Which biaxial strain in the (001) plane gives Mg2ZnHgTe3S (Pmm2) an in-plane stress of 0.45 GPa, to a tolerance of 0.05 GPa? Runs with r2SCAN in VASP 6.6.1 settle the question. Only the settings -1, -0.5, +0.5 and +1 % may be used for the runs.

The search begins at +0.5 %, which gives 0.24 GPa. It is known that more stretching needs more tensile stress. With the current value too low, the appropriate next setting is therefore +1 %, giving 0.47 GPa. The result meets the target within the tolerance, and the search stops here, after two runs.